**The ionisation energy of films that contain indium: a search for a wanted value**

Among 12 films that contain indium, we look for one whose ionisation energy is 5.06 eV, to within 0.04 eV. Each candidate is calculated separately with PBEsol, using Quantum ESPRESSO.

For reference, we list the band gap of each candidate. These values come from earlier calculations.

```
candidate            crystal structure                     film  band gap (eV)
InP(110)                             –    8 Å, P at the surface          1.257
InCuTeS(11-20)                     R3m                    4.2 Å          1.099
AlInO3(10-10)                 P6_3/mmc                   11.3 Å          1.342
Al3In2P5(11-20)                    R3m                    4.0 Å          1.993
AlIn4As5(100)                    I-4m2                    8.5 Å          0.924
Ga2In2As3P(010)                     Cm                   10.3 Å          0.775
In3AsN2(100)                      Imm2                    3.7 Å          1.405
Ga5In3Sb2N10(11-20)                  –   8 Å, Sb at the surface          1.342
AlIn2SbP2(010)                    Imm2                    8.5 Å          0.550
In5SbAs4(100)                    I-4m2                    4.4 Å          1.093
ScIn3N4(10-10)                       –  12 Å, Sc at the surface          0.709
GaIn2N3(110)                         –  11 Å, Ga at the surface          0.400
```

To choose among the candidates, we use a trend seen in earlier results for films that contain indium: those with a larger band gap mostly show a higher ionisation energy.

We start the search with AlIn4As5(100) and obtain 4.96 eV. That lies below the target, so we look for a larger band gap. The choice is In5SbAs4(100), whose band gap is 1.093 eV, and the result is 4.83 eV. The result for In5SbAs4(100) moved away from the target, against the rule of thumb, so the band gap is not all that counts. We continue the search. We are below the target, and a crystal with a larger band gap comes next: InP(110), at 1.257 eV. Its result is 5.23 eV. The last two results give a linear estimate. The target should lie at a band gap of about 1.187 eV. Among those left, InCuTeS(11-20) is closest at 1.099 eV. It yields 5.09 eV. With this, the target of 5.06 eV is met, and the search among the crystals ends.